Our goal is a minimum direct gap of 1.76 eV for MoS2 (P6_3/mmc), within 0.01 eV, and the setting we can change is the pressure. We find it by running PBE+D3(BJ) calculations in VASP. The settings available to us are limited to 0, 1.5, 3 and 4.5 GPa, so the search has to stay within these values.

The search starts at 0 GPa, where the result is 1.71 eV.

With 3 GPa, the next run gives 1.76 eV. We chose this setting because the first run, made at one end of the range, gave a value that was too low, which leaves only the settings on one side.

That result lies within the tolerance, and we can stop here. The search took two runs.